The volume per atom at which BaTe (rock salt) has a pressure of 3.7 GPa (tolerance 0.2 GPa) is determined from a series of PBE0 calculations with the unnamed plane-wave code. Calculations are available only at 39.652, 41.238, 42.031, 44.076 and 44.114 Å³.

The search begins at 44.076 Å³ with a result of -0.2 GPa. It is known that a smaller volume means a higher pressure. As the value so far is too low, the search continued with 41.238 Å³. The result was 2.0 GPa. The straight line through the previous two results meets the target at roughly 39.045 Å³, so the next run is at 39.652 Å³, the closest setting available. It gives 3.6 GPa. This meets the target within the tolerance. No further runs were made.